To find the share of Se replaced by Te at which the volume per atom of CaSe (rock salt) comes to 25.4 Å³ within 0.3 Å³, we ran PBEsol calculations in VASP. Runs were only possible at 0, 25, 50, 75 and 100 %.

Starting at 75 %, we obtained 29.9 Å³. The value was above the target. Since the direction was not yet known, we tried 100 % next and got 31.2 Å³. The value moved away from the target, and the next run was placed on the other side, at 50 %. It gave 28.4 Å³. The change was in the right direction and not large enough, so the next run went further, to 25 %, giving 26.9 Å³. The last step went the right way but not far enough, so the next run was at 0 %, further on. It gave 25.4 Å³. With that, the target was met and the search was closed.